In this example we had 13 crystals that contain indium and wanted to find one with a Debye temperature of 300.6 K, within 20.0 K. We calculated the Debye temperature with PET-MAD-S 1.6 in UPET 0.3.1, one candidate at a time.

Before starting, we collected the mean nearest-neighbour distance of every candidate from earlier calculations, as shown in the following table.

```
candidate	structure	mean nearest-neighbour distance (Å)
Ga4In2As5P	Pm	2.45
Sc5InN6	P2/m	2.24
AlIn2SbP2	Imm2	2.53
LiInSe2	P3m1	2.53
Ga3In2As5	C2	2.49
InCuO2	P6_3/mmc	1.92
Al2GaIn3N6	Cm	1.97
InBP2	R3m	2.13
Sc7InN8	Cmmm	2.23
In6PN5	P3m1	2.19
CuInS2	Pmn2_1	2.35
InCd2SbS4Br2	Cm	2.59
InAgCl2	R-3m	2.88
```

We used a trend seen in earlier results for crystals that contain indium: those with a larger mean nearest-neighbour distance mostly had a lower Debye temperature. This guided which candidate we picked. As the first candidate we took Sc5InN6. The result was 777.6 K. Too high. We moved to a crystal with a larger mean nearest-neighbour distance and chose InAgCl2, at 2.88 Å. Its result was 114.9 K. A straight line through the last two results gave about 2.70 Å for the mean nearest-neighbour distance we needed. The closest candidate still available was InCd2SbS4Br2, at 2.59 Å, and it gave 175.7 K. This was too low, so next we chose a crystal with a smaller mean nearest-neighbour distance: Ga4In2As5P, whose mean nearest-neighbour distance is 2.45 Å. It gave 298.9 K. Since this matched the target of 300.6 K closely enough, we had found the crystal we wanted.